## Locating a target work function among sheets that contain vanadium

A work function of 5.90 eV, to within 0.04 eV, is the aim of a search among 12 sheets that contain vanadium. Candidates are calculated one at a time with rev-vdW-DF2 in VASP. Values of the mean nearest-neighbour distance, obtained in earlier calculations, are given for each candidate in the following table.

```
candidate,form,mean nearest-neighbour distance (Å)
VMoTe4,single layer,2.6885
VSbS4,3 layers,2.3944
VCl3,2 layers,2.3685
VTe2,single layer,2.7073
HfVSe4,single layer,2.5588
VSnSe4,2 layers,2.5217
VFe2Se4,2 layers,2.4569
VMoS4,single layer,2.3621
VTeSe,2 layers,2.5613
VBr3,single layer,2.5266
HfVTe2S2,single layer,2.5468
VWS4,2 layers,2.3654
```

For sheets that contain vanadium, a larger mean nearest-neighbour distance has mostly been found together with a smaller work function. The next candidate is chosen on this basis. The search starts with VBr3, giving 5.66 eV. The result falls short of the target, and a candidate with a smaller mean nearest-neighbour distance is therefore chosen, namely VFe2Se4 (2.4569 Å). It yields 4.96 eV. The result for VFe2Se4 moved away from the target, against the rule of thumb, so the mean nearest-neighbour distance is not all that counts. The search is continued. As the value is too low, VMoS4 is calculated next, its mean nearest-neighbour distance being smaller at 2.3621 Å. The result is 6.15 eV. A straight line through the last two results places the target at a mean nearest-neighbour distance of about 2.3820 Å. Of the remaining candidates, VSbS4 comes nearest (2.3944 Å) and gives 5.88 eV. With this result, the search is concluded. This crystal meets the target.